Using PBE in the unnamed code, we calculate the volume per atom of 9 crystals that contain mercury one at a time until we find one that reaches 20.52 Å³ within 0.90 Å³. The mean atomic mass of each candidate is known beforehand and is listed below.

| candidate | mean atomic mass (u) |
|---|---|
| HgPd3C (Pm-3m) | 106 |
| Cs2HgPdI6 (I4/mmm) | 133 |
| Be3HgO4 (Amm2) | 36 |
| Ni3HgO4 (Pm-3n) | 55 |
| Cd2Hg2SeS3 (R3m) | 100 |
| Sr2HgSn (I4/mmm) | 124 |
| HgSnPb4Se6 (P-3m1) | 135 |
| HgS (wurtzite) | 116 |
| CdHg4TeSe4 (Imm2) | 136 |

For crystals that contain mercury, earlier results suggest that the mean atomic mass and the volume per atom tend to rise together: a higher mean atomic mass mostly comes with a larger volume per atom. This helps us choose among the candidates.

Our first choice is Cs2HgPdI6, for which we obtain 44.89 Å³. As the last result is too high, we pick Ni3HgO4, whose mean atomic mass of 55 u is lower, and find 10.62 Å³. Since the value is too low, the search turns to a higher mean atomic mass, choosing Cd2Hg2SeS3 (100 u). It gives 27.35 Å³. At this point the search can go no further. The rule we have followed, together with what the calculations have shown, puts the mean atomic mass of the wanted crystal somewhere between 55 u and 100 u, yet none of the remaining candidates lies there. Of everything computed in the three runs, the value for Cd2Hg2SeS3 came closest, at 27.35 Å³.